**Matching a target elastic constant C44 within a set of crystals of space group R3m**

Calculations with PET-OMat-S, performed in UPET for one candidate at a time, are used to find which of 9 crystals of space group R3m has an elastic constant C44 of 32.25 GPa to within 0.80 GPa. The candidates and their mean nearest-neighbour distance, as known from earlier calculations, are given in the table below.

| candidate | mean nearest-neighbour distance (Å) |
|---|---|
| In4As3P | 2.6411 |
| TaVC2 | 2.0029 |
| Hg5Te2S3 | 2.6443 |
| Cd4HgSe4S | 2.6554 |
| Cd5Te2S3 | 2.6258 |
| ZrVSiC | 2.2580 |
| Al4InSb2As3 | 2.5635 |
| NiAgPI | 2.4544 |
| Zn5Te2S3 | 2.4178 |

In earlier results for crystals of space group R3m, the crystals with a larger mean nearest-neighbour distance mostly have a lower elastic constant C44. The search makes use of this.

For Cd4HgSe4S, the first candidate, the elastic constant C44 comes out as 13.23 GPa. As the result falls short of the target, the next candidate should have a smaller mean nearest-neighbour distance. Zn5Te2S3, at 2.4178 Å, is chosen and yields 21.82 GPa. This is too low, so a crystal with a smaller mean nearest-neighbour distance is taken next. The choice is ZrVSiC, with a mean nearest-neighbour distance of 2.2580 Å, and it gives 32.41 GPa. It is thus the crystal that was sought, and the search ends here.